Finding the biaxial strain in the (001) plane that gives Si7C (Amm2) a target mean nearest-neighbour distance

Which biaxial strain in the (001) plane gives Si7C (Amm2) a mean nearest-neighbour distance of 2.127 Å, to within 0.001 Å? Runs with r2SCAN in GPAW settle the question. For this task, you pick your runs from -3.6, -2.4, -1.2 and 0 % and from nothing else.

A first calculation at -3.6 % gives 2.117 Å.

So far the result is too low. We know that stretching a crystal usually moves its atoms apart. This tells us which side to search, and the next run uses -1.2 %, which gives 2.137 Å.

A linear estimate from the last two runs points to about -2.4 %. You take the closest setting, -2.4 %, and get 2.127 Å.

With this result the search is complete.